For ZrHf2MoN4 (P4mm), we look for the pressure that gives a lattice parameter c of 8.9627 Å within 0.0040 Å, using r2SCAN calculations in VASP. Runs are possible only at 0, 2, 4 and 6 GPa, and the search therefore stays within this set.

We begin with a run at 0 GPa. It gives 9.0247 Å. The current value is too high. Since pressure usually shortens the lattice parameters, the search moves to 4 GPa, which gives 8.9771 Å. A linear estimate from the last two runs places the target near 5.2 GPa. We run at 6 GPa, the closest setting available, and obtain 8.9549 Å. Between the adjacent settings 4 GPa and 6 GPa the result passes the target of 8.9627 Å, but neither value is close enough. The best available is 6 GPa, which gives 8.9549 Å. A linear estimate puts the target at about 5.3 GPa.